Setting the electron affinity of InF3 (R-3c) through the choice of thickness of a film with (11-20) faces

We look for the thickness of a film with (11-20) faces that brings the electron affinity of InF3 (R-3c) to 6.2 eV, to within 0.1 eV, with PBEsol calculations run in VASP 6.6.1. You can run the calculation at 5.4, 8.1, 10.8 and 13.5 Å, but at no other setting.

The first run, at 10.8 Å, gives 6.7 eV.

Too high. With a single point the direction is unknown, so we try 13.5 Å, which gives 6.8 eV.

Since the step went the wrong way, 8.1 Å on the other side is next. It gives 6.5 eV.

Right direction, too small a step. The next run is further on, at 5.4 Å, and gives 6.2 eV.

That meets the target 6.2 eV within the tolerance. Search complete after four runs.